### Finding the biaxial strain in the (110) plane that gives Te (Pm-3m) a chosen volume per atom

At which biaxial strain in the (110) plane does the volume per atom of Te (Pm-3m) equal 33.08 Å³, within 0.04 Å³? Calculations with PBE in ABINIT 10.8.3 settle it. Settings are fixed in advance. They are -1.5, -0.75, 0, +0.75 and +1.5 %, and runs are possible at these only.

A first calculation at +0.75 % gives 32.92 Å³. So far the result is too low. Since stretching a crystal usually gives it more volume, the search moves to +1.5 %. That run gives 33.08 Å³. This lies within the tolerance. The search took two runs.